At which biaxial strain in the (111) plane does the minimum direct gap of InP (zinc blende) come to 0.610 eV, within 0.010 eV? This is determined by calculations with PBEsol+D3(BJ) in GPAW. Only -0.75, 0, +0.75 and +1.5 % are available as settings for the runs.

A first run at 0 % gives a value of 0.729 eV. This is too high, and the direction is not yet known. A second run at +1.5 % gives 0.507 eV. By a linear estimate the target lies at about +0.80 %. The nearest setting, +0.75 %, is run next and gives 0.616 eV. The search ends here, since the result is close enough to the target. Total: three runs.